The biaxial strain in the (100) plane at which the density of TiO2 (P4_2/mnm) reaches 4.142 g/cm³, within 0.010 g/cm³, is sought. It is determined by calculations with PBE in VASP. The available settings are restricted to -3, -1.5, 0, +1.5 and +3 %.

The search is begun at -1.5 %, where 4.190 g/cm³ is found.

Because stretching a crystal usually lowers its density, a value that is too high indicates on which side the search should continue. Accordingly, +1.5 % is tried next, and 4.092 g/cm³ is obtained.

On a straight line through the last two results the target lies near 0.0 %. This is approximated by 0 %, which gives 4.139 g/cm³.

With this result inside the tolerance, the search is complete after three runs.